### Rh3Se8 (R-3): choosing the share of Rh replaced by Sb to obtain a given volume per atom

To find the share of Rh replaced by Sb that brings the volume per atom of Rh3Se8 (R-3) to 21.92 Å³ within 0.40 Å³, a series of PBEsol calculations was run in GPAW. Calculations are, however, available only at 0, 33.3, 66.7 and 100 %, so the answer must be drawn from these settings alone.

A first calculation at 100 % produces 25.80 Å³. At the extreme setting tried first, the value came out too high. This leaves only the settings on one side of it, and of these 66.7 % is the next to be tried, yielding 23.29 Å³.

Drawing a straight line through the two most recent results, one expects the target at roughly 49 %. At 33.3 %, the nearest available setting, the value is 21.07 Å³. No setting meets the requirement. The target of 21.92 Å³ lies between the results for 33.3 % and 66.7 %, which are neighbouring settings, but neither result is within the tolerance. The closer of the two is 33.3 %, with 21.07 Å³. Linear interpolation between them reaches the target at about 46 %.